Which of 12 crystals of space group R3 has a band gap of 3.5 eV, within 0.1 eV? The band gap is calculated with WC in FLEUR, one candidate at a time. The structures used here come from a prior relaxation with PBEsol. The mean atomic mass of every candidate is already known and is listed below.

| candidate | mean atomic mass (u) |
|---|---|
| Li2TaSbO6 | 41.3 |
| MgHfZnSnO6 | 48.3 |
| Li2TaNbO6 | 38.4 |
| SrCa2Ga3Ge3H3 | 49.8 |
| Al3GaO6 | 24.7 |
| Co3IrSi4 | 60.2 |
| ScAlIn2O6 | 39.8 |
| NaAgBi2O6 | 64.5 |
| CoNi3Sn4 | 88.7 |
| Co3IrSi3Ge | 65.7 |
| ScInO3 | 41.6 |
| AlGa2InS6 | 47.4 |

The choice of the next candidate follows a trend from earlier results for crystals of space group R3: where the mean atomic mass is higher, the band gap is mostly smaller.

The first candidate is NaAgBi2O6. Its band gap comes out as 0.0 eV.

Too low. A crystal with a lower mean atomic mass is chosen, Al3GaO6 (24.7 u), and gives 4.8 eV.

The last two results define a straight line that reaches the target at a mean atomic mass of about 35.5 u. The next candidate, Li2TaNbO6 (38.4 u), gives 3.5 eV.

The crystal meets the criterion, so no further candidate is needed. Total: three runs.